### Screening crystals of space group Pmma by mean nearest-neighbour distance

Which of 10 crystals of space group Pmma has a mean nearest-neighbour distance of 2.190 Å, within 0.030 Å? We calculate the mean nearest-neighbour distance candidate by candidate with MACE-MPA-0 in MACE 0.3.16.

The mean atomic mass is already known for every candidate. The table lists it:

| candidate | mean atomic mass (u) |
|---|---|
| ZrSnO4 | 45.7 |
| TaFePb2O6 | 74.7 |
| HfSnO4 | 60.2 |
| TiSnO4 | 38.4 |
| MgZrAl2O6 | 26.5 |
| TaAl2Co3 | 68.6 |
| NiMo | 77.3 |
| NbMoN2 | 54.2 |
| LiSbTe2 | 96.0 |
| HfNi2Si | 81.0 |

Earlier results for crystals of space group Pmma show that those with a higher mean atomic mass mostly have a larger mean nearest-neighbour distance. This guides the choice of the next candidate. For ZrSnO4, the first candidate, we obtain a mean nearest-neighbour distance of 2.103 Å. Since the result is too low, we go to a higher mean atomic mass: NbMoN2, at 54.2 u, gives 2.201 Å. This crystal matches the target of 2.190 Å, and the search stops after two runs.